Which of the crystals that contain bismuth has the wanted elastic constant C11

There are 12 crystals that contain bismuth to choose from. The aim is an elastic constant C11 of 110.17 GPa, within 10.00 GPa. Candidates are calculated one after the other with r2SCAN in VASP. We begin with known results. Earlier calculations provide the mean nearest-neighbour distance of each candidate, as listed below.

| candidate | mean nearest-neighbour distance (Å) |
|---|---|
| Bi2TeO2 (I4/mmm) | 2.56 |
| GdNiBi (half-Heusler) | 2.81 |
| GaBiSeO6 (P312) | 1.89 |
| Bi2SeO2 (I4/mmm) | 2.52 |
| SnBi (rock salt) | 3.16 |
| Sr6BiAsN2 (Fm-3m) | 2.80 |
| Al2InBiAs2 (P3m1) | 2.57 |
| KMgBi (P4/nmm) | 3.22 |
| MgBi2O6 (P-42_1m) | 2.06 |
| Cs2AgBiBr6 (Fm-3m) | 3.06 |
| NbFeBi (half-Heusler) | 2.62 |
| NaLaBiI (P4/mmm) | 3.28 |

Earlier results suggest a rule that holds for crystals that contain bismuth. Where the mean nearest-neighbour distance is larger, the elastic constant C11 is mostly lower. We follow this rule in choosing candidates.

The first candidate is Bi2TeO2. Its elastic constant C11 comes out as 152.08 GPa. Too high. We move to a larger mean nearest-neighbour distance and select Sr6BiAsN2, with 2.80 Å. There the value is 111.36 GPa. The result matches the target of 110.17 GPa. This crystal is the one sought.